Using the unnamed code at the PBEsol level, we search for the biaxial strain in its plane at which NiPd5Br2 (single layer) attains a density of states near the Fermi level of 1.646 states/eV per atom, to within 0.004 states/eV per atom. The search is restricted to the discrete settings -1.5, -0.75, 0, +0.75 and +1.5 %.

Starting at 0 %, we obtain 1.671 states/eV per atom. The value is too high. Since one run alone does not show which way to proceed, a further run is made at +1.5 %, which yields 1.611 states/eV per atom.

From a linear estimate through the last two points, the target should lie at roughly +0.63 %. At +0.75 %, the closest available setting, we obtain 1.645 states/eV per atom. Agreement with 1.646 states/eV per atom is thus achieved within the tolerance, concluding the search after three runs.